# Biaxial strain in its plane required for a given mean nearest-neighbour distance in TiWTeSe3 (single layer)

The aim is the biaxial strain in its plane giving TiWTeSe3 (single layer) a mean nearest-neighbour distance of 2.5875 Å, within 0.0010 Å, found by PBE calculations in VASP 6.6.1. The computed data cover only the settings -1.5, -0.75, 0, +0.75 and +1.5 %.

The first run, at +0.75 %, gives 2.5926 Å. The value so far is too high. Since stretching a crystal usually moves its atoms apart, the next run uses -0.75 %, which gives 2.5827 Å. A straight line through the last two runs reaches the target at about -0.02 %, and the nearest available setting, 0 %, gives 2.5880 Å. As this lies within the tolerance, no further runs are needed. The search took three runs.